So, for CoPtW2 (Pmm2), we're looking for the pressure where the volume per atom comes out at 14.066 Å³, within 0.020 Å³. Each run is an optB86b-vdW calculation in VASP. Here the choice is fixed in advance: a run is possible at 0, 2, 4 and 8 GPa and at no other setting.

We start at 0 GPa and get 14.252 Å³. With the value too high, and given that pressure lowers the volume per atom, the next setting to try is 4 GPa. It gives 14.069 Å³. Here the result is inside the tolerance, and the search is done after two runs.